# Screening crystals that contain tin for a given volume per atom

Using PBE+U in VASP, the volume per atom is calculated for candidates from a set of 12 crystals that contain tin, one after another, until one reaches 16.80 Å³ within 0.70 Å³. Each candidate's mean atomic mass is known beforehand and appears in the following table.

| candidate | mean atomic mass (u) |
|---|---|
| Gd4IrSn (F-43m) | 156.66 |
| EuCo6Sn6 (P6/mmm) | 93.68 |
| Sr3VSnO7 (I4mm) | 45.38 |
| Gd2SnS5 (Pbam) | 74.19 |
| EuEr4Rh6Sn18 (F-43m) | 123.28 |
| GdNb6Sn4Pb (R-3m) | 116.39 |
| Na4Eu2SnAs4 (Cc) | 74.03 |
| SnSiO4 (Pmn2_1) | 35.13 |
| Sn3Te2S (P-3m1) | 107.23 |
| KFeSnO4 (Pnma) | 39.66 |
| LiMnSnO4 (Imma) | 34.94 |
| HfCr4Sn5O15 (Cm) | 48.80 |

Earlier results for crystals that contain tin show that those with a higher mean atomic mass mostly have a larger volume per atom. This guides the choice of candidates.

The search begins with Sn3Te2S, and the calculation gives 29.93 Å³. Since the result is above the target, a crystal with a lower mean atomic mass is chosen next. This is LiMnSnO4, whose mean atomic mass is 34.94 u, and its result is 12.01 Å³. Drawing a straight line through the two most recent results points to a mean atomic mass near 54.26 u. Among the crystals left, HfCr4Sn5O15, at 48.80 u, is nearest, and its result is 13.08 Å³. The last two results, joined by a straight line, indicate a mean atomic mass of about 96.99 u. The next candidate is therefore EuCo6Sn6, whose mean atomic mass of 93.68 u is closest, and the calculation gives 16.89 Å³. That result is within the tolerance, so this is the crystal that was sought.